Which of 14 crystals that contain oxygen has a band gap of 4.965 eV, within 0.200 eV? The band gap is calculated with PBE+D3(BJ) in VASP, one candidate at a time.

The table gives the mean atomic mass, already known, for every candidate.

\begin{tabular}{lr}
\hline
candidate & mean atomic mass (u) \\
\hline
MgCdO2 (P-4m2) & 42.18 \\
SnPbO2 (Pmma) & 89.48 \\
LuScI2O2 (P4mm) & 84.29 \\
AlHO2 (Pmmn) & 15.00 \\
MgAl2SiO6 (P-3m1) & 20.23 \\
CuSn5O6 (Pmm2) & 62.76 \\
ScH3O3 (P2\_1/c) & 13.71 \\
HfSiO (P4/nmm) & 74.19 \\
As2IBrO2 (P4mm) & 64.77 \\
TaNbS2O2 (Cm) & 61.66 \\
CaSnO2 (P4mm) & 47.70 \\
HgSO4 (F-43m) & 49.44 \\
Zn2Cd3Sn3O8 (P4mm) & 59.51 \\
MgO (P4/nmm) & 20.15 \\
\hline
\end{tabular}

The choice rests on earlier results for crystals that contain oxygen, in which a higher mean atomic mass mostly comes with a smaller band gap.

Zn2Cd3Sn3O8 comes first. Its band gap is 0.000 eV. The value falls short, so the next candidate has a lower mean atomic mass: ScH3O3 (13.71 u), giving 4.906 eV. This crystal meets the target within the tolerance, which ends the search.